Search among 12 crystals of space group R-3m for a density of 5.8 g/cm³, within 0.1 g/cm³. Each density is calculated separately, with r2SCAN+rVV10 in the unnamed code. Known beforehand: the mean atomic mass of every candidate.

```
candidate	mean atomic mass (u)
MgZnO2	30.42
GeBi2Te4	143.00
NaCoO2	28.48
BaNiF6	38.75
AgMo	101.91
Cr3AlCd2S8	47.45
Y4Te3	105.49
Sc2SnTe4	102.72
Sc3AlN4	27.23
ZrFe6Ge4	65.16
Mg3Zn2O5	28.37
CuPdSi4	47.05
```

The choice rests on earlier results for crystals of space group R-3m. In these, the mean atomic mass and the density mostly rise together.

The search begins with Sc2SnTe4, whose density is 5.6 g/cm³. Too low. Next comes a crystal with a higher mean atomic mass, Y4Te3 (105.49 u). Result: 5.8 g/cm³. The tolerance is met, so this is the crystal we wanted.